# Which of the crystals that contain antimony has the maximum zone-centre phonon frequency without LO shift we are after?

We have 11 crystals that contain antimony and want one whose maximum zone-centre phonon frequency without LO shift is 121.3 cm⁻¹, give or take 20.0 cm⁻¹. The maximum zone-centre phonon frequency without LO shift is calculated with VASP 6.6.1 at the r2SCAN level, one crystal at a time. The mean atomic mass is already known for all the candidates. It is listed below.

| candidate | mean atomic mass (u) |
|---|---|
| GaBSbAs (R3m) | 69.3 |
| B3SbAsP (Cm) | 43.3 |
| Rb2Mg2SbP (P4mm) | 62.0 |
| SbSe3 (P4/mmm) | 89.7 |
| B2SbAs (P-4m2) | 54.6 |
| Ga4Sb2AsP (I-4) | 78.5 |
| Ca4Sb2O (I4/mmm) | 60.0 |
| Al3Ga2InSb6 (Pm) | 88.8 |
| CaMn2Sb2 (P-3m1) | 78.7 |
| SrHfSb2Te2 (P4mm) | 127.5 |
| Ga2SbAs3 (P3m1) | 81.0 |

In earlier results for crystals that contain antimony, the mean atomic mass and the maximum zone-centre phonon frequency without LO shift mostly move in opposite directions, with a higher mean atomic mass going with a lower maximum zone-centre phonon frequency without LO shift. This tells us which candidate to pick. First, Rb2Mg2SbP: the calculation gives 299.6 cm⁻¹. The result is above the target, so the next candidate should have a higher mean atomic mass. We choose Ga2SbAs3, with 81.0 u, and get 276.8 cm⁻¹. We are above the target, so we go to SbSe3, whose mean atomic mass is higher at 89.7 u. This gives 116.2 cm⁻¹. This lies within the tolerance, so we have found our crystal after three runs.